The task was to find the strain along [001] under uniaxial stress at which the density of MoP2 (C2/m) reached 5.973 g/cm³, within 0.003 g/cm³. This was determined with PET-OMat-S calculations in UPET 0.3.1. Only the settings -2.4, -1.2, 0, +1.2 and +2.4 % were available for runs.

At -1.2 %, the initial run yielded 5.963 g/cm³. The last result was too low. The next setting, -2.4 %, was chosen on the side indicated by the fact that stretching a crystal usually lowers its density. It gave 5.979 g/cm³. No setting met the tolerance. The target of 5.973 g/cm³ lay between the results for the neighbouring settings -2.4 % and -1.2 %, but neither result was close enough. The closest was -2.4 %, with 5.979 g/cm³. Linear interpolation between the two put the target at about -1.9 %.